We determine, through calculations with PBEsol in VASP, the pressure at which the lattice parameter a of MgO (P6_3/mmc) equals 3.3833 Å within 0.0050 Å. Runs were possible at 0, 4, 8, 12 and 16 GPa and at no other settings, which limits the question to these points.

Starting at 0 GPa, the calculation returns 3.4914 Å.

The value so far was too high. Because pressure usually shortens the lattice parameters, the next run used 8 GPa, which gave 3.4266 Å.

Drawing a straight line through the last two results places the target near 13.3 GPa. The run at 12 GPa, the nearest possible setting, gives 3.3993 Å.

A straight line through the last two runs reaches the target at about 14.3 GPa. The nearest available setting is 16 GPa, which gives 3.3745 Å.

The search ended without a match. The target of 3.3833 Å lies between the results for 12 GPa and 16 GPa, which are adjacent among the available settings, yet both miss it by more than the tolerance. The nearest result is 3.3745 Å, for 16 GPa, and linear interpolation places the target at about 14.6 GPa.